# On the dependence of the lattice parameter b of In3Ni2Au (Cccm) on pressure

At which pressure does the lattice parameter b of In3Ni2Au (Cccm) reach 9.5718 Å, within 0.0090 Å? Calculations with SevenNet-l3i5 in SevenNet are used to answer this. Calculations are available at 0, 2.5, 5 and 7.5 GPa and at no other settings.

At 5 GPa, the starting point, the result is 9.5152 Å. It is known that pressure usually shortens the lattice parameters. Given a value that is too low, the search turns to 0 GPa, where the result is 9.6474 Å. A straight line through the last two runs reaches the target at about 2.9 GPa. The nearest available setting is 2.5 GPa, which gives 9.5776 Å. That is close enough to the target of 9.5718 Å, so no further run is needed.